Which of the 11 sheets that contain sulfur has a minimum direct gap of 2.2 eV, within 0.1 eV, is found by calculating candidates in turn with r2SCAN in GPAW 26.7.0.

The following table lists the mean nearest-neighbour distance of each candidate, known from earlier calculations.

```
candidate   mean nearest-neighbour distance (Å)
Sc2Pb2S5                                  2.712
Pt2SnS6                                   2.408
PtSnSe3S                                  2.498
GeSn2Se3S3                                2.521
Sc2Ge2S5                                  2.594
Sc2Sn2S5                                  2.685
PtS2                                      2.389
Ge2SeS3                                   2.427
Ga6Te3SeS2                                2.454
Ge2Sb2S5                                  2.675
Ga4TeSe2S                                 2.448
```

Within sheets that contain sulfur, earlier results show that candidates with a larger mean nearest-neighbour distance mostly have a smaller minimum direct gap. The next candidate is chosen accordingly.

First candidate: PtSnSe3S, with 1.3 eV. The last result is too low, so the next candidate has a smaller mean nearest-neighbour distance: PtS2, with 2.389 Å. It gives 2.2 eV. This crystal meets the target 2.2 eV within the tolerance, so it is the one sought. The search ends after two runs.